### A prescribed formation energy for LiAlO2 (P4_12_12) and the share of Al replaced by Ga required to reach it

It is asked at which share of Al replaced by Ga the formation energy of LiAlO2 (P4_12_12) reaches -2.22 eV/atom, within 0.03 eV/atom. The question is answered by calculations with PBEsol in SIESTA 5.4.2. The settings open to calculation are restricted to 0, 25, 50, 75 and 100 %.

The first run, at 100 %, gives -2.07 eV/atom.
A value that is too high was obtained in the first run, which used the end point of the range of settings. The remaining settings all lie on one side of it, and 75 % is taken next. It gives -2.24 eV/atom.
This is within the tolerance, and the search ends.
Interpolation between the runs places the exact value of -2.22 eV/atom at about 77.9 %.